Among 12 crystals that contain nitrogen, a crystal with a formation energy of -0.89 eV/atom within 0.05 eV/atom is sought. The candidates are calculated one after another with PET-OMAD-S in UPET 0.3.1. The volume per atom of each candidate, known from earlier calculations, is listed in the following table.

| candidate | volume per atom (Å³) |
|---|---|
| ZrTi2VN2 (Amm2) | 12.47 |
| Ga4SbAs2N (Pmm2) | 20.54 |
| YSc2Ga2N5 (I-4m2) | 13.63 |
| Al3Ga2InN6 (P3m1) | 11.57 |
| HfTiNbN3 (P-3m1) | 10.41 |
| Ta2V2CN (P3m1) | 11.94 |
| GaInN2 (Pmc2_1) | 13.33 |
| GaInN2 (P-6m2) | 13.11 |
| Si2GeSn3N8 (C2) | 12.43 |
| ZrW2N3 (P3m1) | 12.58 |
| TiRuMo2CN (Pmm2) | 11.70 |
| TaNb5N6 (P-6m2) | 10.66 |

Earlier results for crystals that contain nitrogen show that those with a larger volume per atom mostly have a higher formation energy. This trend was used to guide the choice of candidates. The search is begun with Si2GeSn3N8, giving -0.29 eV/atom. To lower the result, a crystal with a smaller volume per atom is selected: HfTiNbN3 (10.41 Å³). Its calculation yields -1.68 eV/atom. From a straight line through the last two points, the target is expected near a volume per atom of 11.56 Å³. Among those remaining, Al3Ga2InN6 (11.57 Å³) is nearest, and its calculation gives -0.90 eV/atom. The target of -0.89 eV/atom is reached within the tolerance, and the search was completed after three runs with this crystal.